To find the biaxial strain in the (001) plane that brings the volume per atom of Ga2O3 (C2/m) to 11.0 Å³ (within 0.1 Å³), a series of PET-MAD-S 1.6 calculations was run in UPET. Only the following settings can be checked: -1.5, 0, +1.5 and +3 %.

The first run, at -1.5 %, gives 10.3 Å³. Current result: too low. It is known that stretching a crystal usually gives it more volume. That points to +1.5 %, which gives 10.7 Å³. Drawing a straight line through the last two results puts the target near +3.8 %. At +3 %, the nearest setting available, the result is 11.0 Å³. This lies within tolerance of the target of 11.0 Å³, and the search ends after three runs.